**Choice of biaxial strain in its plane for a required ionisation energy in BiSbTe3 (single layer)**

Task: find the biaxial strain in its plane at which the ionisation energy of BiSbTe3 (single layer) reaches 5.10 eV, within 0.01 eV. Calculations use PBEsol in GPAW. The run grid is fixed at -0.75, 0, +0.75 and +1.5 %. Points between these settings cannot be run.

At +0.75 %, the first calculation gives 5.21 eV.

That is too high. One run does not show which way to go, so a second run is made at +1.5 %. It gives 5.26 eV.

A linear estimate puts the target near -0.90 %. The run at -0.75 %, the nearest available, gives 5.10 eV.

The result is close enough to 5.10 eV. The search ends here, after three runs.